## Finding the strain along [010] under uniaxial stress that gives SiO2 (C2) a chosen volume per atom

For SiO2 (C2), we look for the strain along [010] under uniaxial stress at which the volume per atom comes to 17.576 Å³, within 0.010 Å³. Each run is a calculation with BKS in LAMMPS 22 Jul 2025. Calculations are available only at the following settings: -3, -2, -1 and 0 %.

We start at 0 % and obtain 17.642 Å³.

The value so far is too high. Since stretching a crystal usually gives it more volume, the next setting should lie on the side this indicates, so we try -2 %. It gives 17.515 Å³.

A straight line through the last two runs reaches the target at about -1.0 %. The nearest available setting is -1 %, which gives 17.581 Å³.

That is close enough to 17.576 Å³, and the search stops after three runs.